For CaCd2P2 (P-3m1), we search for the share of P replaced by S at which the lattice parameter a equals 4.282 Å within 0.004 Å. All runs use PBEsol in VASP 6.6.1. Only 0, 8.33, 16.67 and 25 % are available as settings for the runs.

We start at 0 % and obtain 4.252 Å.

Since the first run sits at the end of the range and falls short, the next step goes the only way left. We try 16.67 % and obtain 4.312 Å.

The last two runs, joined by a straight line, reach the target near 8.3 %. The run at 8.33 %, the nearest setting, returns 4.281 Å.

This matches the target 4.282 Å within the tolerance, so no further run is needed. The search uses three runs.